For Zn2AsBr (P2), the biaxial strain in the (001) plane is varied until the mean nearest-neighbour distance reaches 2.421 Å within 0.001 Å. All runs use PBE+D3(BJ) in VASP 6.6.1. Calculations can be performed at -1.6, -0.8, 0, +0.8 and +1.6 % only.

The first run, at 0 %, gives 2.418 Å.

The current value is too low. Since stretching a crystal usually moves its atoms apart, the next run uses +1.6 %, which gives 2.424 Å.

The linear estimate from the last two runs is about +0.80 %. The run at +0.8 %, the closest available setting, gives 2.421 Å.

The target of 2.421 Å is met within the tolerance after three runs.